For V2CoNiSi2 (P-4m2), the task is to find the share of Si replaced by Ge at which the lattice parameter a equals 3.8474 Å to within 0.0030 Å. The runs below are SevenNet-l3i5 calculations done in SevenNet. Calculations are available at 0, 25, 50, 75 and 100 % and at no other settings.

A first calculation at 75 % yields 3.8975 Å. This is too high, and a single run does not show which way to go. So a second run is made at 50 %. It gives 3.8730 Å. If we draw a straight line through the last two results, it meets the target at roughly 24 %. We use the closest setting, 25 %, and obtain 3.8623 Å. That step was in the right direction, but short of the target. A run further on, at 0 %, gives 3.8460 Å. Since this is close enough to 3.8474 Å, the search is complete. Between the runs, an interpolation gives about 2.1 % as the point where the value equals 3.8474 Å exactly.